Question: which of these 11 crystals that contain barium reaches a transverse speed of sound of 2.077 km/s, within 0.090 km/s? We answer it with PBEsol in VASP 6.6.1, one candidate per run.

We already know the mean nearest-neighbour distance of every candidate from earlier calculations:

| candidate | structure | mean nearest-neighbour distance (Å) |
|---|---|---|
| BaSrZr2O6 | Pmm2 | 2.217 |
| Ba3Sr | Fm-3m | 4.182 |
| BaTaNO2 | P4mm | 2.133 |
| BaTiF6 | R-3m | 1.985 |
| Ba2Mg4SbAs3 | Cm | 2.834 |
| BaHI | P4/nmm | 2.936 |
| BaSe | rock salt | 3.289 |
| Ba2TiSiO6 | Fm-3m | 2.048 |
| BaLiSb | P-6m2 | 3.039 |
| BaGeF6 | R-3m | 1.936 |
| Ba2ScNbO6 | Fm-3m | 2.184 |

Among crystals that contain barium, the transverse speed of sound is mostly lower where the mean nearest-neighbour distance is larger. This is known from earlier results. We choose candidates with it in mind.

The first candidate is Ba2Mg4SbAs3. The calculation gives 2.722 km/s. This is too high. So we pick a crystal with a larger mean nearest-neighbour distance: BaSe, with 3.289 Å. It gives 2.112 km/s. This is the crystal we were looking for.